### Tuning the lattice parameter c of MgAl2C2 (P-3m1) by pressure

This search concerns MgAl2C2 (P-3m1): which pressure gives a lattice parameter c of 5.78 Å, within 0.01 Å? Each run is a PBE calculation in GPAW. We can only run the calculations at 0, 2, 4 and 8 GPa.

We start at 0 GPa and get 5.83 Å. Because pressure usually shortens the lattice parameters and the current value is too high, the next setting to try is 2 GPa. This yields 5.78 Å. That result is close enough to the target of 5.78 Å, and we stop after two runs.